### Biaxial strain in the (0001) plane as a control on the in-plane stress of Ge2BiSbTe5 (R3m)

At which biaxial strain in the (0001) plane does the in-plane stress of Ge2BiSbTe5 (R3m) come to 0.497 GPa, within 0.100 GPa? We answer this with rev-vdW-DF2 calculations in Quantum ESPRESSO. Runs are available at -1.6, -0.8, +0.8 and +1.6 % and at no other setting.

Our first run uses +1.6 % and returns 1.108 GPa. The value so far is too high. Since more stretching needs more tensile stress, the search moves to -0.8 %, which gives -0.649 GPa. Drawing a straight line through the last two results places the target near +0.77 %. We take +0.8 %, the nearest setting we can use, and obtain 0.541 GPa. This falls inside the tolerance, and no further run is needed.

The next table gives each run from the description above in its original order.

| strain (%) | in-plane stress (GPa) |
|---|---|
| 1.6 | 1.108 |
| -0.8 | -0.649 |
| 0.8 | 0.541 |